**Finding the biaxial strain in the (001) plane that gives Ge8Se7S (Pm) a chosen in-plane stress**

For Ge8Se7S (Pm), we search for the biaxial strain in the (001) plane that brings the in-plane stress to -1.77 GPa, allowing a deviation of 0.30 GPa. All runs use rev-vdW-DF2 in VASP 6.6.1. Only the following settings are available for runs: -3, -1.5, +1.5 and +3 %.

A first calculation at -3 % yields -3.59 GPa.

Here more stretching needs more tensile stress. With the value so far too low, that places the next run at -1.5 %, and the result there is -1.63 GPa.

Since this is within the tolerance, the search is finished after two runs.